This section determines the thickness of a hydrogen-capped film with (010) faces that gives Si3Sn (Fmm2) an ionisation energy of 4.96 eV, within 0.03 eV, from PBEsol calculations in Quantum ESPRESSO. The available settings are limited to 4.8, 9.6, 14.4 and 19.2 Å.

A first run at 14.4 Å gives a value of 4.35 eV. The result lies below the target, so we probe 9.6 Å to see which way the value moves. This run gives 4.51 eV. Since the previous step falls short, we proceed in the same direction to 4.8 Å, which yields 4.95 eV. This value is within the tolerance, which ends the search.